## The volume per atom of InAg3 (Cu3Au type) as a function of strain along [111] under uniaxial stress

Using r2SCAN in VASP, we search for the strain along [111] under uniaxial stress that gives InAg3 (Cu3Au type) a volume per atom of 18.56 Å³, within a tolerance of 0.02 Å³. In this set of calculations, runs are possible at 0, +1.2, +2.4 and +3.6 % and nowhere in between.

At 0 %, the first result is 18.35 Å³. We are too low at the moment. Recall that stretching a crystal usually gives it more volume. Following that, we try +1.2 % next, which gives 18.46 Å³. From a linear estimate, the target should lie near +2.3 %. The closest setting available is +2.4 %, giving 18.57 Å³. This lands close enough to 18.56 Å³, and we stop.